### Finding the thickness of a film with (100) faces at which VO2 (P4_2/mnm) reaches a target mean nearest-neighbour distance

We sought the thickness of a film with (100) faces at which the mean nearest-neighbour distance of VO2 (P4_2/mnm) reaches 1.7993 Å, within 0.0030 Å, using LDA calculations in VASP. Within this study, runs can be made at 4.5, 6.8, 9.1 and 11.3 Å and at no other setting.

The first run, at 9.1 Å, gives 1.8213 Å. This is too high. Since one run does not show which direction to take, a second run was made at 4.5 Å, giving 1.7703 Å. Bracketed between 4.5 Å and 9.1 Å, the target was approached with a run at 6.8 Å, which gives 1.7995 Å. The result agrees with the target of 1.7993 Å within the tolerance, so the search stopped here.